The aim was to find which of 8 crystals of space group Fmm2 had a density of 4.580 g/cm³, within 0.100 g/cm³. The density was calculated with PBE+D3 in CP2K for one candidate at a time. Values of the mean atomic mass, already known for every candidate, are given in the table below.

```
candidate       mean atomic mass (u)
Cu3BiP2Cl2                      66.6
Li2Ag2Sn2SbAs3                  81.4
InB6Sb7                         73.7
Li2Ag2Sn2Sb3As                  90.7
Cu3AsP2Cl2                      49.8
InB6N7                          19.8
InB6P7                          28.3
Cu3SbP2Cl2                      55.7
```

Among crystals of space group Fmm2, a higher mean atomic mass had been found mostly to go with a higher density in earlier results. The search made use of this trend.

The search began with InB6N7, which gave a density of 3.202 g/cm³.

To raise the result, a candidate with a higher mean atomic mass was selected, namely Cu3AsP2Cl2 (49.8 u). It gave 4.117 g/cm³.

A straight line through the last two results put the target at a mean atomic mass of about 65.0 u. Of the candidates left, Cu3BiP2Cl2 came nearest, at 66.6 u, and it gave 5.423 g/cm³.

By a linear estimate from the two latest results, the target corresponds to a mean atomic mass of about 55.8 u. The closest remaining candidate, Cu3SbP2Cl2 at 55.7 u, yielded 4.528 g/cm³.

The value agreed with the target of 4.580 g/cm³, so this crystal was taken as the one sought.